Aim: among 12 crystals that contain nickel, find one with a maximum zone-centre phonon frequency without LO shift of 199.9 cm⁻¹, within 9.0 cm⁻¹. Candidates are calculated one by one with SevenNet-l3i5 in SevenNet 0.13.0. The table lists the mean nearest-neighbour distance of each candidate, as known from earlier calculations.

\begin{tabular}{lrr}
\hline
candidate & structure & mean nearest-neighbour distance (Å) \\
\hline
NiRu3Si3Ge & Pm & 2.4130 \\
Ni3PdSi2Ge2 & Pm & 2.3451 \\
Ni4Ir5 & I4/mmm & 2.6149 \\
CoNiTe2 & P-3m1 & 2.6208 \\
MnCoNi6 & Pmm2 & 2.4638 \\
VCoNiSi6 & I4mm & 2.3504 \\
La2CrNiO6 & R-3 & 2.0449 \\
Ni2Pd & P-6m2 & 2.5330 \\
MnFeNi3Pd3 & P-4m2 & 2.5789 \\
Ni2Si & antifluorite & 2.3005 \\
NiPtGe & P6\_3/mmc & 2.4916 \\
Ni2NCl & P4\_2 & 1.9459 \\
\hline
\end{tabular}

Since a larger mean nearest-neighbour distance has mostly meant a lower maximum zone-centre phonon frequency without LO shift for crystals that contain nickel in earlier results, the next candidate is picked by its mean nearest-neighbour distance. MnCoNi6 comes first. Its maximum zone-centre phonon frequency without LO shift is 302.4 cm⁻¹. The result is too high. Next comes MnFeNi3Pd3, whose mean nearest-neighbour distance is larger (2.5789 Å). It gives 276.9 cm⁻¹. To come down, the next choice is CoNiTe2, whose mean nearest-neighbour distance of 2.6208 Å is larger. It gives 202.3 cm⁻¹. This is the crystal that was wanted, and the search ends.